Goal: among 8 sheets that contain indium, find one with an ionisation energy of 5.9 eV within 0.1 eV. Each candidate is calculated in turn with r2SCAN+D3(BJ) using VASP 6.6.1.

Listed below is the mean nearest-neighbour distance for each candidate, taken from earlier calculations.

```
candidate            form  mean nearest-neighbour distance (Å)
Ga2In4TeSe5      2 layers                               2.5825
AlIn2Se3     single layer                               2.4931
GaIn5Te3Se3  single layer                               2.6373
InSbS        single layer                               2.6211
In4Se3S          2 layers                               2.5995
In2S3            3 layers                               2.5722
Ga3In3Se4S2  single layer                               2.4721
In2SeS       single layer                               2.5548
```

Among sheets that contain indium, earlier results show that a larger mean nearest-neighbour distance mostly goes with a lower ionisation energy, and the choice follows this.

1. A first calculation, for In2S3, returns 7.0 eV.
2. That is too high, so a crystal with a larger mean nearest-neighbour distance is next: GaIn5Te3Se3, whose mean nearest-neighbour distance is 2.6373 Å. It gives 5.8 eV.

This is the crystal that was looked for. It meets 5.9 eV, and the search needed two runs.